A hunt through crystals of space group I4/mmm that contain bromine for a given minimum direct gap

Can one of 11 crystals of space group I4/mmm that contain bromine reach a minimum direct gap of 3.500 eV? A match within 0.200 eV counts. We test candidates one after another with PBE, run in VASP.

The formation energy of every candidate is already known from earlier calculations. Here they are.

| candidate | formation energy (eV/atom) |
|---|---|
| K3Na2Br5 | −1.7275 |
| Li4AgBr5 | −1.3608 |
| Cs2InAuBr6 | −1.1689 |
| Mg4CBr4 | −0.7092 |
| Cs2SnI4Br2 | −1.1472 |
| CsRb3I2Br2 | −1.7146 |
| Na4BrCl3 | −1.7800 |
| CsAuBr3 | −0.9963 |
| CsRb3H2Br2 | −0.9539 |
| Li5Br4Cl | −1.6561 |
| Cs3Na2Br5 | −1.6856 |

Earlier results give a useful hint, at least for crystals of space group I4/mmm that contain bromine. The formation energies and minimum direct gaps mostly move in opposite directions. So a candidate with a higher formation energy likely has a smaller minimum direct gap.

1. The search begins with Cs2InAuBr6. The calculation gives 1.441 eV.
2. To bring the value up, we need a lower formation energy. Li5Br4Cl has −1.6561 eV/atom and gives 5.089 eV.
3. Draw a straight line through the last two points. It reaches the target at a formation energy of roughly −1.4439 eV/atom. Li4AgBr5, at −1.3608 eV/atom, is the closest match left. It gives 3.331 eV.

This crystal is the one that was sought, and the search stops.